Question: what biaxial strain in the (001) plane gives PtIrSiGe (Pm) a mean nearest-neighbour distance of 2.4327 Å, within 0.0010 Å? The runs below use PBE as implemented in VASP. I can run calculations only at the following settings: -3, -1.5, 0, +1.5 and +3 %.

At -3 %, the result is 2.4258 Å.

So far the result is too low. Because stretching a crystal usually moves its atoms apart, the next run used 0 %. It gives 2.4392 Å.

From a straight line through the last two points, the target lies at roughly -1.5 %. I use -1.5 % and get 2.4325 Å.

It matches the target of 2.4327 Å within the tolerance. Search complete.